Screening of crystals of space group Cm by mean nearest-neighbour distance

Which of 11 crystals of space group Cm has a mean nearest-neighbour distance of 2.881 Å, within 0.030 Å? Candidates were calculated one at a time with PET-OMat-S in UPET. The candidates, with their mean atomic mass as already known:

| candidate | mean atomic mass (u) |
|---|---|
| Al6Ni3PtRu2 | 61 |
| ScAl2In3N6 | 44 |
| Al3NiAg3 | 66 |
| In3TlBi2Sb2 | 151 |
| Al3Ga2InTe6 | 92 |
| PdPt3Si4 | 100 |
| Al5In3P4N4 | 41 |
| Ga4InSb5 | 100 |
| TaNb3Bi2As2 | 128 |
| SiGe2PbS5 | 60 |
| Zn2Cd3Se2S3 | 72 |

For crystals of space group Cm, a higher mean atomic mass had mostly gone with a larger mean nearest-neighbour distance in earlier results, and this was used to decide which candidate to try. For ScAl2In3N6, the first candidate, the mean nearest-neighbour distance came out as 2.003 Å. The value was below the target. A higher mean atomic mass was needed, and In3TlBi2Sb2, at 151 u, gave 2.906 Å. This was the crystal that was sought, and the search stopped after two runs.